# The band gap of GaAlN2 (P3m1) as a function of biaxial strain in the (11-20) plane, with a search for a target value

Here I determine, with HSE06@PBE calculations in GPAW, the biaxial strain in the (11-20) plane at which GaAlN2 (P3m1) has a band gap of 4.189 eV within 0.030 eV. I used structures that had been relaxed beforehand with PBEsol. I could only run the calculations at -1, 0, +1 and +2 %.

My first run is at +1 % and yields 3.991 eV. Too low so far. Since a single run does not fix the direction, I run at +2 % as well and get 3.778 eV.

A linear estimate gives about +0.1 %. The nearest setting to that is 0 %, where the result is 4.198 eV. This result is within the tolerance, which ends the search after three runs.